Calculations with r2SCAN in VASP 6.6.1 are used to find which of 10 crystals that contain sulfur reaches a density of 4.438 g/cm³, within 0.200 g/cm³. We go through the candidates one by one.

We start from what is known. The following table lists the mean atomic mass of each candidate.

```
candidate     structure  mean atomic mass (u)
HgS3             P4/mmm                    74
Na3SF             Pm-3m                    24
ZnS           rock salt                    49
Hg2S             P6/mmm                   144
Zr2S          CdI2 type                    72
Li3HS             Pm-3m                    11
BeCu2SnS4           I-4                    48
Rb2BaS2           P-3m1                    74
Zn4Se3S           P-43m                    66
Li2S       antifluorite                    15
```

Among crystals that contain sulfur, a higher mean atomic mass has mostly gone with a higher density in earlier results. This helps us decide which candidate to try.

We begin with Na3SF. Its density comes out as 1.461 g/cm³. The value is below the target. We therefore choose Zn4Se3S, which has a higher mean atomic mass of 66 u, and obtain 5.028 g/cm³. A straight line through the last two results puts the target at a mean atomic mass of about 59 u. Of the crystals left, ZnS comes nearest, with 49 u. It gives 4.982 g/cm³. The value is above the target. We therefore choose BeCu2SnS4, which has a lower mean atomic mass of 48 u, and obtain 4.330 g/cm³. That is close enough to 4.438 g/cm³, and the search ends with this crystal.